### A survey of crystals of three elements for a chosen transverse speed of sound

The question here is which of 11 crystals of three elements has a transverse speed of sound of 2.584 km/s, within 0.060 km/s, with the transverse speed of sound calculated for one candidate at a time at the PBEsol level in the unnamed plane-wave code.

The table below lists the volume per atom of each candidate, taken from earlier calculations.

| candidate | volume per atom (Å³) |
|---|---|
| Zr3Ge3N8 (Imm2) | 12.13 |
| Sc3InO6 (R3) | 11.83 |
| Ge3TeSe2 (C2/c) | 22.91 |
| PdPt3Si4 (Pm) | 14.80 |
| ScBr2Cl (Pm) | 31.12 |
| ScZnAu (Cmcm) | 17.56 |
| ZrHf2N4 (R3m) | 13.15 |
| La2BiTe (I4_1/amd) | 33.96 |
| Ba3In2O6 (I4/mmm) | 17.06 |
| Li3NbS4 (P-43m) | 27.24 |
| Ta2Nb4C3 (P-3m1) | 13.75 |

Earlier results for crystals of three elements point to a common trend: where the volume per atom is larger, the transverse speed of sound is mostly lower. This relation guided the choice of candidates.

The search starts with Li3NbS4, for which the calculation gives 1.876 km/s. As the result falls short of the target, the search turns to a crystal with a smaller volume per atom, namely ScZnAu (17.56 Å³), and obtains 2.037 km/s. Too low a result leads next to Sc3InO6, whose volume per atom of 11.83 Å³ is smaller, and the calculation gives 3.982 km/s. A straight line through the last two results puts the target at a volume per atom of about 15.95 Å³. Of the remaining candidates, Ba3In2O6 comes nearest with 17.06 Å³, and it gives 2.425 km/s. Joining the last two results by a straight line suggests a volume per atom near 16.53 Å³. The nearest remaining candidate is PdPt3Si4, with 14.80 Å³, for which the result is 2.594 km/s. This value matches the target of 2.584 km/s within the tolerance, so this crystal is the one sought.